### The density of crystals that contain tin: looking for a match

Among 12 crystals that contain tin, we are looking for one whose density is 12.09 g/cm³, to within 0.30 g/cm³. Each candidate is calculated in turn with r2SCAN in the unnamed code.

For every candidate, the mean atomic mass is known in advance and listed below.

```
candidate              mean atomic mass (u)
CsSnBr3 (Pnma)                        98.27
InAuPtSn (P3m1)                      156.40
Si3SnC2 (P3m1)                        37.83
KLaSn2O6 (Pmm2)                       51.14
GeSnO2 (P4mm)                         55.83
Mg4HfSnO8 (C2/m)                      37.32
WGeSn (C2/m)                         125.06
TiSnO4 (Cmmm)                         38.43
CePdSn (half-Heusler)                121.75
NiCuAg4Sn2 (Pmm2)                     98.89
Si2GeSnO8 (C2)                        31.29
InSn3 (I4/mmm)                       117.74
```

When choosing among crystals that contain tin, it helps that a higher mean atomic mass has mostly gone with a higher density in earlier results for such crystals. We let this guide the search. We begin with Mg4HfSnO8, which gives 5.33 g/cm³. We are too low, which points to a crystal with a higher mean atomic mass. With 121.75 u, CePdSn fits, and it gives 8.11 g/cm³. The value lies below the target, so we turn to InAuPtSn, whose mean atomic mass of 156.40 u is higher. It comes out at 12.16 g/cm³. With that, this crystal meets the target of 12.09 g/cm³, and no further candidates need checking.